PBE calculations in SIESTA locate the biaxial strain in the (110) plane that gives SnSe (rock salt) a density of 5.622 g/cm³, within 0.020 g/cm³. The setup permits calculations at -2.4, -1.2, 0, +1.2 and +2.4 % and at no other settings.

The first run, at 0 %, gives 5.785 g/cm³. The current result is too high, and stretching a crystal usually lowers its density. The search therefore tries +2.4 % next and obtains 5.613 g/cm³. That meets the target of 5.622 g/cm³ within the tolerance, and the search stops.